The aim of this part of the work was to locate the pressure for which the lattice parameter a of TaSi (P6_3/mmc) equals 4.341 Å within a tolerance of 0.003 Å. The calculations were carried out with optB88-vdW in SIESTA. Since runs are possible only at 0, 1.5, 3 and 4.5 GPa, the answer is restricted to these values.

We began at 0 GPa, where the calculation yields 4.397 Å. It is known that pressure usually shortens the lattice parameters. As the current result was too high, this pointed to 1.5 GPa as the next setting, and the run there gave 4.378 Å. The straight line defined by the last two results crosses the target at approximately 4.4 GPa, so the next run was made at 4.5 GPa, the nearest available setting. It yields 4.343 Å. The result is thus within the tolerance, and the search concluded after three runs in total.